For AlSb (Pmmn), the biaxial strain in the (100) plane is varied until the mean nearest-neighbour distance reaches 2.8567 Å, within 0.0010 Å. Each value comes from PBEsol in SIESTA 5.4.2. Runs are only possible at the settings -1.6, -0.8, 0, +0.8 and +1.6 %.

We start at 0 % and obtain 2.8488 Å. Stretching a crystal usually moves its atoms apart. With the value so far too low, the search continues at +0.8 %, which yields 2.8540 Å.

The change was in the right direction but too small. A run at +1.6 % yields 2.8588 Å. No setting reaches the target. +0.8 % and +1.6 % are neighbouring settings whose results bracket 2.8567 Å, but neither lies within the tolerance. The closer one is +1.6 %, with 2.8588 Å. A straight line between the two results reaches the target at about +1.25 %.